I search 11 crystals that contain aluminium for a formation energy of −1.179 eV/atom, within 0.100 eV/atom. Each candidate gets its own PBEsol calculation in SIESTA 5.4.2. The table below lists the volume per atom of each candidate from earlier calculations.

| candidate | structure | volume per atom (Å³) |
|---|---|---|
| Sc6AlInN8 | Pmm2 | 11.08 |
| AlIn2Sb3 | I-4m2 | 32.99 |
| TiTaAl9Mo | Fmm2 | 15.32 |
| Sr2TaAlO6 | R-3 | 11.77 |
| AlBPN | Pmc2_1 | 11.62 |
| TiAl | P4/mmm | 15.88 |
| GaAlN2 | R-3m | 8.98 |
| AlAuO2 | R3m | 12.54 |
| YAlGa2N4 | Pm | 12.74 |
| AlGaB3P3N2 | Cm | 12.10 |
| ScAlO3 | I4/mcm | 9.37 |

I let earlier results for crystals that contain aluminium guide the choice. In those, the formation energy is mostly higher where the volume per atom is larger. For TiTaAl9Mo, the first candidate, the formation energy comes out at −0.360 eV/atom. Since the result lies above the target, I pick Sc6AlInN8, whose volume per atom is smaller at 11.08 Å³. It gives −1.897 eV/atom. A linear estimate places the target at a volume per atom near 13.06 Å³. Among the remaining crystals, YAlGa2N4 with 12.74 Å³ is closest. It gives −1.128 eV/atom. This lies within the tolerance, so the search ends with this crystal after three runs.